InAgSe2 (R-3m): which share of Se replaced by Te gives a lattice parameter b of 3.938 Å, to within 0.010 Å? Calculations with LDA in CP2K should answer this. Only 0, 16.7, 50, 83.3 and 100 % can be run, and nothing else is available.

Began at 100 % and got 4.196 Å.

An end setting was used first and its value is too high. Only one side is left to search, and 50 % comes next, with 4.059 Å.

A straight line through the last two runs reaches the target at about 6 %. Nearest available setting is 0 %, which gives 3.914 Å.

With the target between the values at 0 % and 50 %, the next run is at 16.7 %. That gives 3.965 Å.

No setting meets the tolerance. 0 % and 16.7 % are neighbours and the target of 3.938 Å lies between their results, but neither is close enough. Closest is 0 %, at 3.914 Å. A straight line between the two reaches the target at about 8 %.